Question: which of 8 crystals that contain nitrogen has a Young's modulus of 44.97 GPa, within 10.00 GPa? The Young's modulus is calculated for one candidate at a time, with PBEsol in VASP.

The table below gives the formation energy of the candidates as found in earlier calculations.

```
candidate,formation energy (eV/atom)
Al4PN3 (Cm),-1.0077
Mg3CdI2N2 (Cmm2),-0.5785
Al3PN2 (Cmc2_1),-1.0838
Sc2AlInN4 (P3m1),-1.2004
Y2ScAlN4 (R-3m),-1.6688
Ti3GaN4 (Pm-3m),-1.3881
AgNO3 (R3m),-0.3037
SiGe3N4O2 (P1),-0.9446
```

Guide for the choice: in earlier results for crystals that contain nitrogen, a higher formation energy mostly comes with a lower Young's modulus. The first calculation, for Al3PN2, gives 202.15 GPa. Since the value is too high, a crystal with a higher formation energy is chosen next. This is Mg3CdI2N2, with -0.5785 eV/atom, and it gives 50.91 GPa. It meets the target of 44.97 GPa. This is the crystal sought.